**Finding a target effective hole mass among crystals of two elements**

Among 13 crystals of two elements, we looked for one with an effective hole mass of 1.39 mₑ, within 0.08 mₑ. The effective hole mass was calculated with PBEsol in GPAW 26.7.0, candidate by candidate. The table shows the band gap of the candidates, as found in earlier calculations.

| candidate | band gap (eV) |
|---|---|
| CeO2 (fluorite) | 1.95 |
| GeC7 (Cm) | 1.18 |
| Na2Te3 (Cmce) | 0.36 |
| Si3Ge2 (Cm) | 0.41 |
| Ru2Si3 (Pbcn) | 0.53 |
| ZnO (wurtzite) | 0.69 |
| NaH (rock salt) | 3.62 |
| Pb2O3 (P2_1/c) | 1.12 |
| SiGe2 (I-4m2) | 0.42 |
| Si5Ge (Imm2) | 0.45 |
| B6P (R-3m) | 2.39 |
| K2S3 (Cmc2_1) | 1.20 |
| K2Te3 (Pnma) | 0.65 |

We relied on a trend seen in crystals of two elements. Where the band gap was larger, the effective hole mass was mostly larger too. The next candidate was picked on that basis.

Si3Ge2 was calculated first. The effective hole mass was 0.16 mₑ.

This was too low. We picked CeO2, with a larger band gap of 1.95 eV. The result was 1.35 mₑ.

That was within the tolerance, so this crystal was the one sought. No more crystals were tried.